Matching a required bulk modulus within crystals that contain indium

Objective: identify which of 13 crystals that contain indium has a bulk modulus of 82 GPa, within 4 GPa. The bulk modulus is calculated with PBEsol in VASP 6.6.1, one candidate at a time.

Mean nearest-neighbour distance for each candidate, from earlier calculations:

| candidate | structure | mean nearest-neighbour distance (Å) |
|---|---|---|
| Ga4InP5 | Cm | 2.37 |
| InAgSe2 | R-3m | 2.79 |
| In3AgP2Te2 | P-4m2 | 2.63 |
| Cs2InAgBr2Cl4 | I4/mmm | 2.81 |
| InSe | Pnnm | 2.65 |
| AlGaIn2As4 | Cm | 2.50 |
| In5As2P3 | I-4m2 | 2.57 |
| InCuPt | half-Heusler | 2.56 |
| LiInCd2Se4 | I-42m | 2.57 |
| In4SbAsP2 | Pmm2 | 2.61 |
| In2S3 | Cc | 2.46 |
| SrMg2ZnIn | I4mm | 2.88 |
| ScIn2Cu3O6 | C2/m | 1.91 |

Among crystals that contain indium, mean nearest-neighbour distance and bulk modulus mostly move in opposite directions in earlier results: a larger mean nearest-neighbour distance goes with a lower bulk modulus. The search uses this.

Cs2InAgBr2Cl4 is calculated first. Its bulk modulus is 30 GPa.

The last value is too low. Moving to a smaller mean nearest-neighbour distance, the next candidate is In2S3, with 2.46 Å. It gives 23 GPa.

The rule of thumb fails for In2S3, whose result moved away from the target. The mean nearest-neighbour distance is not the sole influence. Further candidates follow. Since the value falls short of the target, ScIn2Cu3O6 is chosen next for its smaller mean nearest-neighbour distance of 1.91 Å. Result: 137 GPa.

The last value is too high. Moving to a larger mean nearest-neighbour distance, the next candidate is Ga4InP5, with 2.37 Å. It gives 81 GPa.

This crystal meets the target of 82 GPa within tolerance. The search ends after four runs.